Which of 13 films with (100) faces has an electron affinity of 4.849 eV, within 0.080 eV? We calculate the electron affinity for one candidate at a time, with RPBE in SIESTA 5.4.2. Before these calculations we relax all structures with PBE. The table below shows the band gap for each candidate, taken from earlier calculations.

```
candidate         crystal structure    film  band gap (eV)
Al4GaAs5(100)                  Imm2   8.1 Å            1.3
SiO2(100)                    C222_1   4.4 Å            5.5
SnSiO4(100)                  Pmn2_1   6.0 Å            1.2
Al5As4P(100)                   Imm2   6.0 Å            0.3
Ga2In3As2P3(100)               Imm2   8.3 Å            1.2
LiGeBO4(100)                    I-4   4.6 Å            3.9
Ge5C(100)                      Imm2   3.8 Å            0.7
Ga3As2N(100)                  I-4m2   3.8 Å            0.3
KMgAs(100)                   P4/nmm   4.6 Å            1.5
AlGaS3(100)                    C2/m  22.7 Å            1.4
Ga2InAs3(100)                 I-4m2   4.2 Å            1.4
AlGa4P5(100)                  I-4m2   7.8 Å            1.4
Ga2O3(100)                     C2/m  18.2 Å            2.0
```

Among films with (100) faces, a larger band gap mostly goes with a smaller electron affinity, as earlier results show. This guides our next pick.

The search begins with Al4GaAs5(100), at an electron affinity of 3.843 eV.

This is too low. So we pick a crystal with a smaller band gap: Al5As4P(100), with 0.3 eV. It gives 4.832 eV.

That matches the target of 4.849 eV, and we stop here after two runs.